For NdS (rock salt), the lattice parameter a depends on share of Nd replaced by La. Which value gives 5.82 Å, within 0.01 Å? MACE-MPA-0 calculations in MACE decide. We may pick from 0, 25, 50 and 100 %. No other setting can be run.

At 25 %, the first run gives 5.79 Å. Below target. To learn which way to move, a second run is made at 50 %. It gives 5.82 Å. The search ends at 50 %. Its value of 5.82 Å lies within the tolerance. Total: two runs.